The density of BaHf2PbO6 (P4/mmm) depends on the biaxial strain in the (001) plane. We look for the biaxial strain in the (001) plane at which it equals 10.043 g/cm³, within 0.030 g/cm³. All runs use PBEsol in VASP 6.6.1. The calculations are limited to the settings -4.5, -3, -1.5 and 0 %.

Step 1: run at 0 %. The value is 9.392 g/cm³.

The value so far is too low. We know that stretching a crystal usually lowers its density. This tells us which side to search. The next setting is -3 %, and it gives 9.817 g/cm³.

A straight line through the last two runs reaches the target at about -4.6 %. The nearest available setting is -4.5 %. It gives 10.033 g/cm³.

The value matches the target within the tolerance. The search is complete after three runs.

All runs from this exercise are collected in the following table. The order is the order of calculation.

| strain (%) | density (g/cm³) |
|---|---|
| 0 | 9.392 |
| -3 | 9.817 |
| -4.5 | 10.033 |